Among 9 crystals that contain zinc, one with a minimum optical phonon frequency of 62.0 cm⁻¹, within 3.0 cm⁻¹, is wanted. The calculations are done with PET-MAD-S 1.6 in UPET, candidate by candidate. Earlier calculations give the bulk modulus for every candidate, as shown in the following table.

```
candidate           bulk modulus (GPa)
Zn3CdF8 (C2/m)                   93.74
Zn4Te3Se (I-42m)                 49.67
Zn2Al3 (Immm)                    67.11
ZnHgS2 (P6_3mc)                  62.82
ZnHgS2 (P3m1)                    62.74
ZnAl6Pd (Pmmm)                   94.44
Zn2BeS3 (Imm2)                   80.73
ZnGaAuSe3 (Cm)                   52.89
Mg2Zn3HgTe6 (P3m1)               40.64
```

We can narrow the search with a trend seen in earlier results for crystals that contain zinc: those with a higher bulk modulus mostly also have a higher minimum optical phonon frequency.

We begin with ZnAl6Pd. Its minimum optical phonon frequency comes out as 96.2 cm⁻¹. Since the result is above the target, we look for a lower bulk modulus. Zn2Al3, at 67.11 GPa, gives 62.7 cm⁻¹. Since this is close enough to 62.0 cm⁻¹, we have found the crystal and stop here after two runs.